Using Quantum ESPRESSO 7.5 with PBE, we searched for the pressure that brought the density of Mg2SiO4 (I4/mmm) to 3.643 g/cm³, within a tolerance of 0.009 g/cm³. Only the settings 0, 2.5, 5 and 10 GPa were available for the calculations.

The starting point was 0 GPa, with a result of 3.552 g/cm³. The next step followed from the fact that pressure raises the density. Given that the value so far was too low, 5 GPa was evaluated and produced 3.645 g/cm³.

The result was accordingly accepted as matching the target of 3.643 g/cm³, and the search was stopped. Exactly 3.643 g/cm³ would be reached at about 4.89 GPa, as estimated by interpolation between the runs.